For PtGe (Pnma), we look for the biaxial strain in the (001) plane at which the mean nearest-neighbour distance comes to 2.465 Å, allowing a deviation of 0.001 Å. Each run uses PBEsol in VASP. Calculations are available only at the following settings: -3.6, -2.4, -1.2 and 0 %.

To start, we try 0 %, which gives 2.487 Å. So far the result is too high. We know that stretching a crystal usually moves its atoms apart. Following that, the next run uses -1.2 % and yields 2.480 Å. Drawing a straight line through the last two points gives an estimate of about -3.8 %. We run the nearest setting, -3.6 %, and get 2.464 Å. That value lies close enough to the target of 2.465 Å, and the search stops after three runs.